A search among crystals that contain gallium for a crystal with a given bulk modulus

We look for a crystal among 15 crystals that contain gallium whose bulk modulus is 155 GPa, to within 5 GPa. Each candidate is calculated separately with PBE, using the unnamed plane-wave code. We begin from values obtained in earlier calculations. The formation energy of each candidate is shown below.

```
candidate    structure  formation energy (eV/atom)
Ga3InO6             R3                       −1.71
Ga6As             R-3m                        0.01
AlGaAg2Se4         I-4                       −0.54
Ga2CdO4         spinel                       −1.62
Ga6PN5            P31m                       −0.34
AlGaSbAs           R3m                       −0.27
ScAl3Ga2N6        C2/m                       −0.86
LaMgGa           P-62m                       −0.49
CaAl2Ga2O7         P-1                       −2.55
AlGa2B3P6           Cm                       −0.18
Al3GaSe6            R3                       −0.68
Al2Ga2Sb3As       Fmm2                       −0.22
Li2GaPt          F-43m                       −0.66
AlGaIn5N7          R3m                       −0.09
Al2Ga3InN6          Cm                       −0.62
```

For crystals that contain gallium, earlier results indicate that the bulk modulus is mostly lower when the formation energy is higher. The next candidate is chosen with this in mind. We begin with AlGaIn5N7. Result: 134 GPa. The result is below the target. We therefore choose a candidate with a lower formation energy, namely Ga6PN5 (−0.34 eV/atom), and obtain 147 GPa. From a linear estimate through the two most recent results, the target should lie at a formation energy of about −0.49 eV/atom. The next candidate is LaMgGa, with −0.49 eV/atom, and it gives 50 GPa. The result for LaMgGa moved away from the target, against the rule of thumb. So the formation energy is not all that counts. We continue the search. We are below the target and go to a lower formation energy: the calculation for Ga2CdO4, with a formation energy of −1.62 eV/atom, yields 155 GPa. This crystal is therefore the one we were looking for, and the search ends after four runs.